# Tuning the minimum direct gap of Al2Ga3Sb2As3 (I-4m2) by pressure

The aim is to find the pressure at which Al2Ga3Sb2As3 (I-4m2) has a minimum direct gap of 0.47 eV to within 0.01 eV. Each run is a PBE calculation in VASP. The accessible settings are limited to 0, 1.5, 3 and 6 GPa.

The search begins at 0 GPa, with a result of 0.18 eV. At the end of the range, the first run fell short of the target. That leaves the settings on one side only. With 3 GPa, the result is 0.37 eV. The last two runs, joined by a straight line, point to about 4.6 GPa. At 6 GPa, the nearest setting available, the result is 0.47 eV. This meets the target within the tolerance, which ends the search.